## Tuning the mean nearest-neighbour distance of ZrTiO4 (Cmmm) by biaxial strain in the (100) plane

Aim of this experiment: find the biaxial strain in the (100) plane that brings the mean nearest-neighbour distance of ZrTiO4 (Cmmm) to 2.002 Å (tolerance 0.001 Å). Method: PBE, as implemented in VASP 6.6.1. No settings other than -2.4, -1.6, -0.8 and 0 % can be used for a run.

At 0 %, the first calculation gives 2.006 Å. Known from physics: stretching a crystal usually moves its atoms apart. With the current value too high, the search moves to -1.6 % and obtains 1.998 Å. The last two runs, joined by a straight line, point to roughly -0.80 %. At -0.8 %, the nearest setting available, the result is 2.002 Å. With this, the target of 2.002 Å is met within the tolerance, and the search stops.